**Thickness of a film with (010) faces and the work function of BaSr (Cmmm)**

The task is to find the thickness of a film with (010) faces that brings the work function of BaSr (Cmmm) to 2.540 eV. A deviation of up to 0.005 eV is accepted. We use PBE in GPAW. The crystal structures had been relaxed with PBEsol before these calculations. Only the settings 6.7, 10.1, 13.4 and 16.8 Å are available for runs.

The search begins at 13.4 Å, with a result of 2.561 eV. The result exceeds the target. We need a second point to find the direction. At 6.7 Å we get 2.479 eV.

The target falls between the values at 6.7 Å and 13.4 Å. A run at 10.1 Å, in between, gives 2.541 eV. This is within the tolerance, and the search ends.